Tuning the density of NbWSe2S2 (P3m1) by biaxial strain in the (0001) plane

The question here is at which biaxial strain in the (0001) plane the density of NbWSe2S2 (P3m1) comes within 0.020 g/cm³ of 7.513 g/cm³. I answered it with PBE+D3(BJ) calculations in GPAW. Calculations are possible at -2.4, -1.6, -0.8 and 0 % only, and at no other setting.

I started at 0 %, which gives 7.212 g/cm³. So far the value is too low. Since stretching a crystal usually lowers its density, I moved to −0.8 %, which gives 7.312 g/cm³.

The linear estimate from the last two runs is about −2.41 %. I used −2.4 %, the nearest setting available, and it gives 7.518 g/cm³. This is within the tolerance, so I ended the search here.

For reference, I give every run in the table below, in the order of calculation.

| strain (%) | density (g/cm³) |
|---|---|
| 0 | 7.212 |
| −0.8 | 7.312 |
| −2.4 | 7.518 |